We searched among 11 sheets that contain niobium for one with a work function of 5.065 eV, within 0.040 eV, calculating the work function with PBEsol in Quantum ESPRESSO 7.5 for one candidate at a time. The candidates and their mean nearest-neighbour distance, taken from earlier calculations, are summarised in the following table.

| candidate | mean nearest-neighbour distance (Å) |
|---|---|
| TaNbSe2S2 | 2.50 |
| NbWTe4 | 2.74 |
| Nb2MoS6 | 2.43 |
| HfNbSe4 | 2.61 |
| NbVTe4 | 2.72 |
| NbRuTe4 | 2.68 |
| NbSeS | 2.50 |
| TiNbMoS6 | 2.40 |
| Nb2CO2 | 2.10 |
| NbWSe2S2 | 2.45 |
| TaNbSn4Se12 | 2.63 |

Earlier results for sheets that contain niobium link a larger mean nearest-neighbour distance to a smaller work function in most cases, and this tendency served as a guide in choosing among them. We began with Nb2MoS6, for which the calculation yields 6.089 eV. As the value lies above the target, the search continued with NbWTe4, which has a larger mean nearest-neighbour distance of 2.74 Å and gives 4.963 eV. A straight line through the last two results puts the target at a mean nearest-neighbour distance of about 2.71 Å. Of the candidates left, NbVTe4 comes nearest, with 2.72 Å. It gives 5.044 eV. Its value matches the target of 5.065 eV within the tolerance, so this is the crystal that was sought.